### Tuning the volume per atom of GaBAs2 (R3m) by strain along [0001] under uniaxial stress

Target: a volume per atom of 18.304 Å³ for GaBAs2 (R3m), within 0.030 Å³. Calculations with r2SCAN in VASP 6.6.1 search over strain along [0001] under uniaxial stress. Only the settings -1.5, 0, +1.5 and +3 % are available for runs.

The first run, at 0 %, gives 18.140 Å³. It is known that stretching a crystal usually gives it more volume. With the current value too low, the next setting is +3 %, giving 18.507 Å³. The last two runs, joined by a straight line, point to about +1.3 %. +1.5 % is the closest available and gives 18.321 Å³. That is close enough to 18.304 Å³, within tolerance, so no further run is made.